**Searching crystals that contain copper for a target mean nearest-neighbour distance**

The aim is to find, among 12 crystals that contain copper, a crystal whose mean nearest-neighbour distance is 2.553 Å within 0.030 Å. We use r2SCAN in GPAW 26.7.0 and calculate one candidate at a time. For guidance, the table below gives the known mean atomic mass of each candidate.

```
candidate,structure,mean atomic mass (u)
CaCu5,P6/mmm,60
CdCu2SiO4,Pmn2_1,41
CuF,wurtzite,41
Al3Co2CuW2,Pmmm,79
Al2CuAsSe2,I-4m2,58
CuAg,R-3m,86
In3CuSb2Te2,P-4m2,113
MgCu2S2,I4/mmm,43
Cu2Ge,P4/nmm,67
ZrAlCu2,Heusler,61
CuIr3,Cu3Au type,160
Ga2Cu2SeS3,I4/mmm,55
```

Among crystals that contain copper, a higher mean atomic mass has in earlier results mostly gone with a larger mean nearest-neighbour distance, and we use this to pick the next candidate.

For CuF, the first candidate, the mean nearest-neighbour distance is 1.918 Å. We need a higher value, so we choose In3CuSb2Te2 with its higher mean atomic mass of 113 u. It gives 2.735 Å. From the last two results, a linear estimate suggests a mean atomic mass of about 97 u. We take CuAg, the nearest remaining crystal at 86 u, and get 2.712 Å. This is too high, so we go to a crystal with a lower mean atomic mass: Cu2Ge, whose mean atomic mass is 67 u. It gives 2.467 Å. A straight line through the last two results puts the target at a mean atomic mass of about 74 u. Of the crystals left, Al3Co2CuW2 comes nearest, at 79 u, and gives 2.555 Å. This is the crystal we were after, which ends the search after five runs.